# Screening crystals of space group Im-3m that contain platinum by formation energy

The aim is to find, among 9 crystals of space group Im-3m that contain platinum, one with a formation energy of −1.155 eV/atom, give or take 0.020 eV/atom. Candidates are calculated one by one with PBE+U in VASP.

Each candidate's volume per atom is available from earlier work, summarised here:

```
candidate     volume per atom (Å³)
Gd6Al4Ag12Pt                  21.3
Eu6Ga4Pt13                    20.1
Gd4Ga12Pt                     19.3
Gd6Al4Pt13                    19.2
Gd6Ga4Pt13                    19.3
Eu6Al4Pt13                    20.0
Eu4Ga12Pt                     20.8
Gd3Ga2Pt6                     20.0
Gd6Pt13Ge4                    19.3
```

Previous results for crystals of space group Im-3m that contain platinum point to a simple pattern. Where the volume per atom is larger, the formation energy is mostly higher as well, and the search follows that.

Candidate one is Gd3Ga2Pt6, and it gives −0.974 eV/atom.

That is too high, so a crystal with a smaller volume per atom is next: Gd4Ga12Pt, whose volume per atom is 19.3 Å³. It gives −0.612 eV/atom.

Here the rule of thumb fails: Gd4Ga12Pt lands further from the target. Volume per atom is clearly only part of the picture. The search continues. To bring the value down toward the target, we pick a crystal with a smaller volume per atom, namely Gd6Al4Pt13 with 19.2 Å³. It yields −1.148 eV/atom.

That is a match, which ends the search after three runs.